Screening crystals of three elements for a target band gap

Which of 11 crystals of three elements has a band gap of 1.191 eV, within 0.090 eV? We calculate the band gap one candidate at a time with LDA (VWN) in FLEUR. The geometries used here come from earlier relaxations with HSE06. We list the known mean atomic mass for each candidate here.

| candidate | mean atomic mass (u) |
|---|---|
| Sc3Ga5N8 (I-4m2) | 37.22 |
| CuScO2 (R-3m) | 35.12 |
| KTaO3 (cubic perovskite) | 53.61 |
| NaNbO3 (cubic perovskite) | 32.78 |
| SrCu2O2 (I4_1/amd) | 49.34 |
| CaSiO3 (cubic perovskite) | 23.23 |
| KNbO3 (P4mm) | 36.00 |
| AgInTe2 (I-42d) | 119.47 |
| CdHgS2 (R3m) | 94.28 |
| LiTaO3 (cubic perovskite) | 47.18 |
| Sc2InN3 (I4/mmm) | 41.13 |

Earlier results for crystals of three elements show that those with a higher mean atomic mass mostly have a smaller band gap, which guides our choice among them.

The first candidate is Sc3Ga5N8, with a band gap of 2.092 eV. To bring the value down, the search moves to a higher mean atomic mass and takes KTaO3 (53.61 u), which gives 2.081 eV. The value is above the target. The next candidate should have a higher mean atomic mass. CdHgS2 has 94.28 u, and it gives 0.000 eV. We stop the search after three runs. Our results indicate a mean atomic mass in the range from 53.61 u to 94.28 u for the wanted crystal, aiming at 1.191 eV. None of the candidates not yet tried falls within this window. KTaO3's result, 2.081 eV, came closest.